## Finding the pressure that gives LiBC (P6_3/mmc) a target lattice thermal conductivity at 300 K

Here we search for the pressure that brings the lattice thermal conductivity at 300 K of LiBC (P6_3/mmc) to 97.36 W/(m K) within 0.80 W/(m K), using PBEsol in VASP 6.6.1. Keep in mind that runs are possible only at 0, 3, 6 and 12 GPa.

We start at 12 GPa and obtain 105.36 W/(m K). The first run used a setting at one end of the range, and its value came out too high. That leaves only settings on one side, so the next run uses 3 GPa, which gives 94.20 W/(m K).

A linear estimate from the last two runs puts the target near 5.5 GPa. We run at 6 GPa, the closest available setting, and get 97.81 W/(m K). With this, we are within the tolerance of the target, and no further runs are needed.